Strain along [001] under uniaxial stress required for a target density in HfPbO3 (P4mm)

The strain along [001] under uniaxial stress at which the density of HfPbO3 (P4mm) reaches 9.969 g/cm³, within 0.007 g/cm³, is sought by calculations with PET-OMat-S in UPET. Runs are possible only at the following settings: -1.6, -0.8, 0, +0.8 and +1.6 %.

A value of 9.892 g/cm³ results from the initial run at +0.8 %. Because stretching a crystal usually lowers its density, and the value so far is too low, the search was moved to 0 %. A value of 9.928 g/cm³ was found.

From a straight line through the two most recent results, the target is expected near -0.91 %. At -0.8 %, the closest available setting, 9.966 g/cm³ is obtained. With this, 9.969 g/cm³ is reached within the tolerance, and no further setting is tried.